The pressure at which the lattice parameter a of GeSnTeS (P4/mmm) reaches 4.19 Å, within 0.01 Å, is determined from calculations with vdW-DF-C09 in SIESTA. The set of settings for which runs are possible is limited to 0, 2, 4 and 8 GPa.

The initial run is performed at 0 GPa and gives 4.24 Å. Because pressure usually shortens the lattice parameters, and the current value is too high, the search was moved to 4 GPa. There, 4.15 Å was obtained. A linear estimate from the last two runs places the target at about 2.2 GPa. The calculation is therefore performed at 2 GPa, the closest available setting, and yields 4.19 Å. The target value, 4.19 Å, is thus reached within the tolerance, and the search was stopped.